## Thickness of a film with (110) faces needed to reach a target ionisation energy for In2PN (Pmc2_1)

For In2PN (Pmc2_1), runs with PBEsol in VASP search for the thickness of a film with (110) faces that brings the ionisation energy to 5.25 eV, within 0.01 eV. At settings other than 6.6, 10, 13.3 and 16.6 Å, no runs can be done.

At 13.3 Å, the first run gives 5.22 eV. With the value below target and no direction yet known, a run at 10 Å follows and yields 5.25 eV. The target of 5.25 eV is met within the tolerance, and the search is complete after two runs.